The biaxial strain in its plane at which the film height of Hf3SnSe2S6 (single layer) reaches 3.261 Å within 0.005 Å is sought. It is determined by PBEsol calculations with Quantum ESPRESSO. Results can be obtained at 0, +0.75, +1.5 and +3 % and at no intermediate or additional settings.

At 0 %, a value of 3.285 Å is obtained.

The opening run at the outermost setting gave too high a value. The search was accordingly continued on the only side left, with +0.75 %, for which 3.261 Å was obtained. This result lies within the tolerance of the target value, so no further runs were made.